ScGeSbSe4 (I-4m2): strain along [001] under uniaxial stress required for a given volume per atom

For ScGeSbSe4 (I-4m2), the strain along [001] under uniaxial stress giving a volume per atom of 24.62 Å³, to within 0.05 Å³, was sought through a series of calculations with PBEsol in the unnamed plane-wave code. At no setting other than -2.4, -1.2, 0, +1.2 and +2.4 % was a run possible.

At -2.4 %, the starting point, the result was 23.61 Å³.

It was known that stretching a crystal usually gives it more volume. As the value was too low, 0 % was chosen next, and it gave 24.11 Å³.

From the last two runs, a linear estimate placed the target at roughly +2.4 %. The nearest setting available was +2.4 %, which gave 24.61 Å³.

The result lay within the tolerance around the target of 24.62 Å³, so no further run was made.